Searching crystals that contain niobium for a wanted band gap

To find which of 8 crystals that contain niobium comes within 0.030 eV of a band gap of 1.675 eV, I ran PBEsol+U in SIESTA for one candidate at a time.

Earlier calculations already give the volume per atom of every candidate. They are listed below.

| candidate | structure | volume per atom (Å³) |
|---|---|---|
| TaNbO5 | Cm | 13.8 |
| TaNbO5 | I4mm | 18.8 |
| Nb2MoO8 | Cmm2 | 13.9 |
| NbVO5 | Cm | 13.0 |
| TaNb2VO10 | P1 | 13.4 |
| TaNbO5 | Pmm2 | 13.8 |
| Nb2O5 | C2/c | 12.0 |
| TaNbO5 | Pmn2_1 | 13.9 |

Earlier results for crystals that contain niobium point to a rule that holds for most of them: a larger volume per atom goes with a smaller band gap. The candidates were picked on that basis.

First candidate: Nb2MoO8, giving 1.157 eV. Below the target. NbVO5 has a smaller volume per atom, 13.0 Å³, and gives 1.661 eV. This crystal is the one being sought, so the search ends after two runs.